Goal: find which of 13 films with (010) faces comes to an electron affinity of 1.601 eV, within 0.100 eV. I ran r2SCAN in VASP, one candidate after another.

The table below gives the band gap of each candidate, taken from earlier calculations.

<table>
<tr><th>candidate</th><th>crystal structure</th><th>film</th><th>band gap (eV)</th></tr>
<tr><td>Na3PN2O6(010)</td><td>Imm2</td><td>15.7 Å</td><td>2.721</td></tr>
<tr><td>SnSiO4(010)</td><td>Cmmm</td><td>9.7 Å</td><td>1.966</td></tr>
<tr><td>Sn2Te5(010)</td><td>C2/m</td><td>8.6 Å</td><td>0.820</td></tr>
<tr><td>Zn5TeSeS3(010)</td><td>Imm2</td><td>7.9 Å</td><td>1.954</td></tr>
<tr><td>Ge2TeSe(010)</td><td>Cm</td><td>10.1 Å</td><td>0.928</td></tr>
<tr><td>Mg5ZnO6(010)</td><td>Cmmm</td><td>6.3 Å</td><td>2.866</td></tr>
<tr><td>TaNbAsP(010)</td><td>Pc</td><td>9.6 Å</td><td>0.000</td></tr>
<tr><td>GeSn2N4(010)</td><td>P2_1/m</td><td>8.3 Å</td><td>0.388</td></tr>
<tr><td>CaAl2O4(010)</td><td>P2_1/m</td><td>3.8 Å</td><td>4.313</td></tr>
<tr><td>B3SbAs2(010)</td><td>Imm2</td><td>20.9 Å</td><td>0.156</td></tr>
<tr><td>LiInSe2(010)</td><td>Pna2_1</td><td>12.6 Å</td><td>2.308</td></tr>
<tr><td>LuScAlN3(010)</td><td>Imm2</td><td>9.0 Å</td><td>1.020</td></tr>
<tr><td>In3BiS6(010)</td><td>P2_1/m</td><td>3.9 Å</td><td>2.258</td></tr>
</table>

Among films with (010) faces, a larger band gap has mostly gone with a smaller electron affinity in earlier results, so I let that guide which candidate to try.

1. First candidate: CaAl2O4(010), with 1.243 eV.
2. Since the result is below the target, I picked Mg5ZnO6(010), with a smaller band gap of 2.866 eV. Its result is 1.652 eV.

This crystal is the match, and the search is finished after two runs.